One of 11 crystals of four elements is wanted with a minimum direct gap of 0.77 eV, within 0.05 eV. Candidates are calculated one at a time with PBE, using GPAW. The crystal structures used here had previously been brought to equilibrium with rev-vdW-DF2. What is known beforehand is the mean atomic mass of each crystal, listed in the table below.

| candidate | mean atomic mass (u) |
|---|---|
| SnPbTeSe (Pmn2_1) | 133 |
| PdPtSe2S2 (P2_1) | 87 |
| CuSn2SbF8 (P4mm) | 48 |
| GeSnSb4Te8 (C2/m) | 121 |
| SnPbTeS (Pmn2_1) | 121 |
| TaPb2SbO6 (Pmm2) | 81 |
| SnPbTeS (R3m) | 121 |
| Ga2B2AsN3 (Pmm2) | 35 |
| Ge8TeSe5S2 (Pm) | 73 |
| CuSn2SbBr8 (P4mm) | 88 |
| W2Mo2Te7Se (P3m1) | 128 |

The choice is guided by a trend seen in earlier results for crystals of four elements: those with a higher mean atomic mass mostly have a smaller minimum direct gap. The calculation begins with GeSnSb4Te8 and returns 0.16 eV. Being too low, the result points towards a lower mean atomic mass, so TaPb2SbO6 is tried next. Its mean atomic mass is 81 u, and it yields 1.20 eV. Joining the last two results with a straight line points to a mean atomic mass of about 98 u. Among those still untried, CuSn2SbBr8 (88 u) is nearest, and its result is 0.47 eV. Drawing a straight line through the two latest results suggests a mean atomic mass of roughly 85 u. The nearest remaining candidate is PdPtSe2S2, at 87 u, which yields 0.75 eV. The result sits close enough to the target to settle the matter, and the search ends with this crystal after four runs.